Task: search 11 crystals of space group I4/m that contain oxygen for a mean nearest-neighbour distance of 2.0842 Å within 0.0030 Å, running LDA in GPAW 26.7.0 for one candidate at a time. The candidates, with their known mean atomic mass:

```
candidate  mean atomic mass (u)
Sr2TaGaO6                  52.2
Sr4CaO5                    47.1
Ca2TaGaO6                  42.7
HfTiPb2O6                  73.7
Sr2ZnWO6                   52.0
Ca2TiSnO6                  34.3
TiAlBi2O6                  58.9
Ca2ZnWO6                   42.5
Sr2HfTiO6                  49.8
Sr2TiSnO6                  43.8
TiSnPb2O6                  67.7
```

For crystals of space group I4/m that contain oxygen, earlier results show that those with a higher mean atomic mass mostly have a larger mean nearest-neighbour distance, so the choice follows mean atomic mass.

First, Sr2TiSnO6. Its mean nearest-neighbour distance comes out as 2.0715 Å. Since the value is too low, Sr2HfTiO6 follows, its mean atomic mass being higher at 49.8 u. It yields 2.0777 Å. Linear estimate from the last two results: a mean atomic mass of about 56.1 u. The closest remaining candidate is TiAlBi2O6, at 58.9 u. It gives 2.0170 Å. The result for TiAlBi2O6 moved away from the target, against the rule of thumb, so mean atomic mass is not all that counts. The search goes on. To bring the value up, we choose a higher mean atomic mass. TiSnPb2O6 has 67.7 u and gives 2.0841 Å. This is the one looked for. It agrees with 2.0842 Å within the tolerance.